We look for the biaxial strain in the (0001) plane that gives NbFeSe4 (P-6m2) a mean nearest-neighbour distance of 2.494 Å, within 0.002 Å. Each run is a rev-vdW-DF2 calculation in VASP. The available settings are -2.4, -1.2, 0, +1.2 and +2.4 %. No other values can be used.

The search starts at -1.2 %, with a result of 2.502 Å. With -2.4 % we get 2.495 Å. We chose this setting because the last value was too high and stretching a crystal usually moves its atoms apart. This is within the tolerance, so the search ends.